**Finding the biaxial strain in the (0001) plane that gives CoNi2Si6 (P-3m1) a chosen mean nearest-neighbour distance**

For CoNi2Si6 (P-3m1) we are looking for the biaxial strain in the (0001) plane that gives a mean nearest-neighbour distance of 2.304 Å, with a tolerance of 0.002 Å. The calculations use PBE in CP2K 2026.2. The list of possible settings is short: -4.5, -3, -1.5 and 0 %. Nothing outside that list can be run.

The first run is at 0 %, and it gives 2.315 Å. The value so far is too high. We know that stretching a crystal usually moves its atoms apart, so the next setting should be on the side this points to. That is −3 %, and it gives 2.287 Å.

A straight line through the two most recent points crosses the target at about −1.2 %. Running at the nearest setting, −1.5 %, gives 2.303 Å. That is within the tolerance of the target, so the search ends here.